Which of the crystals that contain selenium has the wanted volume per atom

The task is to find, among 11 crystals that contain selenium, one with a volume per atom of 16.237 Å³, give or take 0.500 Å³. Each candidate is calculated in turn with LDA in Quantum ESPRESSO 7.5.

We already know the mean atomic mass of all candidates. Here it is:

```
candidate           mean atomic mass (u)
Zn3Hg2Te4Se (Imm2)                118.67
BeSe (zinc blende)                 43.99
K2SeO (P6_3mc)                     43.29
Zn2SeS (P3m1)                      60.45
GeSeS (P3m1)                       61.22
ZnCdSe2 (R3m)                      83.93
BaSe (rock salt)                  108.15
Mg4Te3Se (Cm)                      69.87
PdSe2 (Pa-3)                       88.12
BaAu2Se4 (I4_1/a)                 121.02
MgCdSe2 (P3m1)                     73.66
```

Earlier results for crystals that contain selenium show a pattern. Those with a higher mean atomic mass mostly have a larger volume per atom. That helps steer the search. The first candidate is BaAu2Se4. Its volume per atom comes out at 26.346 Å³. That is too high, so the next candidate should have a lower mean atomic mass. The choice is Mg4Te3Se, whose mean atomic mass is 69.87 u. It gives 30.417 Å³. Against expectation, the result for Mg4Te3Se drifts away from the target. So the mean atomic mass is only part of the picture. The search carries on. Since the value exceeded the target, BeSe, with a lower mean atomic mass of 43.99 u, was calculated next, yielding 16.434 Å³. This crystal is the one the search was looking for.